# The biaxial strain in the plane normal to [001] at which ZrS2 (CdI2 type) reaches a target pressure

Using r2SCAN+rVV10 in the unnamed code, we look for the biaxial strain in the plane normal to [001] at which the pressure of ZrS2 (CdI2 type) comes to -4.60 GPa, with a tolerance of 0.20 GPa. Only the settings +0.15, +0.52, +4.46 and +4.99 % are open to us for calculations.

At +4.46 %, our first run yields -4.23 GPa. The current value is too high, and stretching a crystal lowers the pressure in it. The next setting is therefore +4.99 %. It returns -4.65 GPa. This lies within the tolerance of the target, so the search ends after two runs.